Which of 10 films that contain indium has a band gap of 0.6 eV, within 0.1 eV? The band gap is calculated with r2SCAN in the unnamed code, one candidate at a time. The following table lists the mean nearest-neighbour distance for every candidate, taken from earlier calculations.

```
candidate             crystal structure                     film  mean nearest-neighbour distance (Å)
InPt3(111)                   Cu3Au type                    9.2 Å                               2.7893
YSc2InN4(100)                     I-4m2                    9.3 Å                               2.2225
In3AsP2(100)                       Imm2                    4.2 Å                               2.5099
In4CuAg(100)                          –  10 Å, In at the surface                               2.7290
Y2GaInN4(11-20)                    R-3m                    6.7 Å                               2.1009
InAgS2(010)                      Pna2_1                   12.3 Å                               2.4618
Al3In3Sb2AsP3(10-10)               P31m                   18.9 Å                               2.4986
In3Sb(111)                            –   9 Å, Sb at the surface                               3.0210
AlInBiAs(11-20)                     R3m                   15.6 Å                               2.5682
Mg3ZnIn2(010)                     P-62m                    9.9 Å                               2.9335
```

For films that contain indium, earlier results link a larger mean nearest-neighbour distance to a smaller band gap in most cases. The choice of the next candidate follows this trend. The first candidate is InPt3(111), with a band gap of 0.0 eV. The result is too low. A crystal with a smaller mean nearest-neighbour distance follows, In3AsP2(100) at 2.5099 Å, and gives 2.0 eV. A linear estimate from the last two results points to a mean nearest-neighbour distance of about 2.7055 Å. The closest remaining candidate is In4CuAg(100), at 2.7290 Å, which gives 0.0 eV. A straight line through the two latest results gives about 2.6633 Å for the mean nearest-neighbour distance. The nearest candidate left, AlInBiAs(11-20) at 2.5682 Å, gives 0.6 eV. Its result meets the target of 0.6 eV within the tolerance, and the search among the crystals ends.